This search sought the pressure giving Ga2B2AsN3 (Pmm2) a lattice parameter b of 6.544 Å, within 0.030 Å. All runs used r2SCAN+rVV10 with the unnamed plane-wave code. Runs were possible only at 0, 1, 2, 3 and 4 GPa.

A first calculation at 0 GPa returned 6.908 Å. The last value came out too high. As pressure usually shortens the lattice parameters, the appropriate side was clear, and 2 GPa produced 6.540 Å. This was within the tolerance, and the search for 6.544 Å ended after two runs. Interpolated between runs, the setting for exactly 6.544 Å was about 1.98 GPa.